Which of the crystals of space group R3m has the required band gap

Among 13 crystals of space group R3m, which has a band gap of 2.000 eV, within 0.070 eV? We calculate the band gap for one candidate after another with r2SCAN+D3(BJ) in VASP. All structures had been relaxed with r2SCAN before these calculations were made. The table lists the known mean atomic mass of every candidate.

```
candidate   mean atomic mass (u)
InGaZnO4                   44.85
In2SbAs                   106.58
MgZnO2                     30.42
BiSbTe3                   142.71
SiSn2Pb                   118.18
In5Sb3As2                 108.92
MgGeN2                     31.24
NaAsIN                     59.70
In2SbP                     95.59
GaSiP                      42.93
Al7Sb2P5                   41.95
ZnBeTeS                    58.51
Cd5Te2SeS2                 96.03
```

The choice is guided by a trend seen in earlier results for crystals of space group R3m: a higher mean atomic mass mostly comes with a smaller band gap.

For SiSn2Pb, the first candidate, the calculation gives 0.000 eV.

This is too low, so a crystal with a lower mean atomic mass is tried next: MgZnO2, whose mean atomic mass is 30.42 u. It gives 1.985 eV.

This crystal is the one sought, and the search ends.